We search 10 crystals with the antifluorite structure for a Fermi velocity of 10.03 ×10⁵ m/s within 0.20 ×10⁵ m/s, computing one candidate at a time with SCAN in GPAW 26.7.0. The table below lists the mean atomic mass of every candidate, which is already known.

```
candidate,mean atomic mass (u)
Ga2Au,112.14
Mg2Pt,81.23
In2Pt,141.57
In2Au,142.20
Al2Au,83.64
Al2Ru,51.68
Cd2Pt,139.97
Al2Pt,83.01
Al2Co,37.63
Al2Ir,82.06
```

Among crystals with the antifluorite structure, those with a higher mean atomic mass mostly have a higher Fermi velocity in earlier results, and this guides our choice.

First you compute Al2Co and get 5.97 ×10⁵ m/s.

Since the value falls short of the target, Ga2Au comes next, with a higher mean atomic mass of 112.14 u. It gives 11.50 ×10⁵ m/s.

From a linear estimate, the target sits at a mean atomic mass of about 92.33 u. Al2Au, with 83.64 u, is the nearest candidate left and gives 11.44 ×10⁵ m/s.

The value is too high. Next is Al2Ru, whose mean atomic mass of 51.68 u is lower, and the result is 8.08 ×10⁵ m/s.

The last two points suggest, on a straight line, a mean atomic mass of roughly 70.23 u. Among the remaining crystals Mg2Pt is closest, at 81.23 u. Its result is 9.91 ×10⁵ m/s.

That matches the target of 10.03 ×10⁵ m/s, and the search ends after five runs.